### Finding the shear strain between [1-100] and [11-20] that gives ZnS (P3m1) a prescribed minimum direct gap

The minimum direct gap of ZnS (P3m1) is to be brought to 1.889 eV, with a tolerance of 0.009 eV, by varying the shear strain between [1-100] and [11-20]. All values are obtained from PBE calculations in CP2K. Calculations can be carried out at the following settings only: 0, +2.25, +4.5 and +6.75 %.

At 0 %, the calculation yields 2.002 eV. The first run was made at the extreme setting, and the value obtained is too high. Only settings on one side remain, so +2.25 % is taken next. It gives 1.948 eV. A straight line through the last two runs reaches the target at about +4.7 %. The nearest available setting is +4.5 %, which gives 1.888 eV. This is within the tolerance, and the search is ended.